This search aims to find which of 10 crystals that contain tellurium reaches a band gap of 2.05 eV, to within 0.10 eV. The calculations use revPBE0 in VASP, one crystal after another. Before these calculations, the crystal structures had been relaxed with a different method, r2SCAN.

The following table gives the known mean atomic mass for every candidate.

```json
[
  {"candidate": "Mg3HgTe4 (P-43m)", "mean atomic mass (u)": 97.99},
  {"candidate": "MgTe (zinc blende)", "mean atomic mass (u)": 75.95},
  {"candidate": "BeCdTeSe (Pmm2)", "mean atomic mass (u)": 82.00},
  {"candidate": "MgTe (wurtzite)", "mean atomic mass (u)": 75.95},
  {"candidate": "ZnCdTeSe (Pmm2)", "mean atomic mass (u)": 96.09},
  {"candidate": "MgHg3Te4 (P-43m)", "mean atomic mass (u)": 142.06},
  {"candidate": "CdHgTeSe (Pmm2)", "mean atomic mass (u)": 129.89},
  {"candidate": "HgTe (zinc blende)", "mean atomic mass (u)": 164.09},
  {"candidate": "MgHgTe2 (P-4m2)", "mean atomic mass (u)": 120.02},
  {"candidate": "GaAgHg2Te4 (I-42m)", "mean atomic mass (u)": 136.15}
]
```

The choice is guided by a trend seen in earlier results for crystals that contain tellurium: those with a higher mean atomic mass mostly have a smaller band gap.

1. The search starts with CdHgTeSe, which gives 1.20 eV.
2. The value lies below the target. A lower mean atomic mass is needed, and Mg3HgTe4, with 97.99 u, gives 2.66 eV.
3. Joining the last two results with a straight line points to a mean atomic mass of about 111.32 u. Among those still untried, MgHgTe2 (120.02 u) is nearest, and its result is 2.06 eV.

That is within the tolerance, so this crystal is the one the search was looking for, found after three runs.